Among 10 crystals of two elements, we search for one with a density of 9.80 g/cm³ within 0.30 g/cm³. Candidates are computed one by one using LDA+SOC in VASP.

Below, the candidates are listed with their known mean atomic mass.

| candidate | structure | mean atomic mass (u) |
|---|---|---|
| MgPd3 | Cu3Au type | 85.9 |
| CaSe | rock salt | 59.5 |
| ScPd3 | Cu3Au type | 91.1 |
| Li2S | antifluorite | 15.3 |
| SiC | P6_3mc | 20.0 |
| CuSn2 | fluorite | 100.3 |
| GeS2 | P4_2/nmc | 45.6 |
| SnS2 | CdI2 type | 60.9 |
| NbRu | CsCl type | 97.0 |
| SnS | rock salt | 75.4 |

The choice of candidates relies on a trend from earlier results for crystals of two elements: a higher mean atomic mass mostly goes with a higher density.

The first candidate, ScPd3, gives a density of 10.14 g/cm³. Next is MgPd3, whose mean atomic mass of 85.9 u is lower. Its result is 9.85 g/cm³. This crystal is the one sought, and the search ends after two runs.